### Finding a crystal with a given mean nearest-neighbour distance among crystals that contain aluminium

Of 14 crystals that contain aluminium, one was sought with a mean nearest-neighbour distance of 2.86 Å, within 0.04 Å. The mean nearest-neighbour distance was calculated candidate by candidate, using PBE in GPAW 26.7.0.

The table gives the known mean atomic mass of every candidate.

| candidate | mean atomic mass (u) |
|---|---|
| TiAl4W (Amm2) | 56.6 |
| LaAlAu3Sn (P2/m) | 145.9 |
| AlB5N6 (P3m1) | 13.8 |
| Li2AlGaGe2 (F-43m) | 42.6 |
| AlGaCu2Te4 (I-4) | 91.8 |
| AlGa (P-3m1) | 48.4 |
| Al4SbAs3 (I-42m) | 56.8 |
| Al2O3 (Cmcm) | 20.4 |
| Al2InAs3 (Imm2) | 65.6 |
| ScAl2As3 (P-6m2) | 53.9 |
| Ti2AlCu (Pmmm) | 46.6 |
| Hf6AlBSb (P-6) | 136.7 |
| AlGaBi2 (P-4m2) | 128.7 |
| YAlO3 (I4/mcm) | 32.8 |

Among crystals that contain aluminium, a higher mean atomic mass had mostly gone with a larger mean nearest-neighbour distance in earlier results. The search was steered by this.

1. The first crystal calculated was Al4SbAs3, with a result of 2.51 Å.
2. Too low, so a crystal with a higher mean atomic mass was taken next: Al2InAs3 (mean atomic mass 65.6 u). It gave 2.51 Å.
3. The last result was below the target. Next was AlGaCu2Te4, chosen for its higher mean atomic mass of 91.8 u, and it gave 2.62 Å.
4. Result too low. Moved to a higher mean atomic mass with AlGaBi2 (128.7 u): 2.79 Å.
5. The last two results, joined by a straight line, placed the target near a mean atomic mass of 143.9 u. The nearest candidate left, LaAlAu3Sn at 145.9 u, was run next and gave 2.85 Å.

Its result lay within the tolerance, so this was the crystal looked for. The search ended after five runs.